Our aim was to locate the thickness of a film with (110) faces at which Li (bcc) has a work function of 3.349 eV, allowing a deviation of 0.007 eV, and we did this through a series of PBEsol calculations in ABINIT. Our runs are restricted to 4.9, 7.3, 9.7 and 12.1 Å, which means any answer must come from among these points.

A first run at 12.1 Å yielded 3.271 eV. After the first run, made at an extreme of the range, came out too low, the direction of the search was fixed, and the following run at 9.7 Å produced 3.325 eV. Because the last step was too short, we took the next one further in the same direction, to 7.3 Å, and obtained 3.351 eV. This lies within the tolerance, so the search ended here after three runs.

The runs discussed in this report are summarised below, arranged in the order in which they were performed.

```
thickness (Å)  work function (eV)
12.1                        3.271
9.7                         3.325
7.3                         3.351
```